A target band gap among crystals of space group R-3m

This exercise looks for a band gap of 2.9 eV, within 0.4 eV, among 10 crystals of space group R-3m. Candidates are run one after the other with G0W0@PBE in VASP 6.6.1. The crystal structures were relaxed with PBE before these calculations.

Below, the candidates are listed with their known mean atomic mass.

| candidate | mean atomic mass (u) |
|---|---|
| NaHF2 | 15.5 |
| Ba2TeO | 104.6 |
| Rb2O | 62.3 |
| YAlN2 | 36.0 |
| BaMgC2O6 | 28.2 |
| ScInN2 | 46.9 |
| BaMgS2 | 56.4 |
| CsBiO2 | 93.5 |
| LiHF2 | 11.5 |
| RbNaF2 | 36.6 |

Earlier results for crystals of space group R-3m show that those with a higher mean atomic mass mostly have a smaller band gap. This guides the choice of the next candidate.

For Rb2O, the first candidate, the calculation gives 0.5 eV.

This is too low, so the next candidate has a lower mean atomic mass: ScInN2, with 46.9 u. It gives 2.6 eV.

With this result the target of 2.9 eV is met, and the search among the crystals is complete.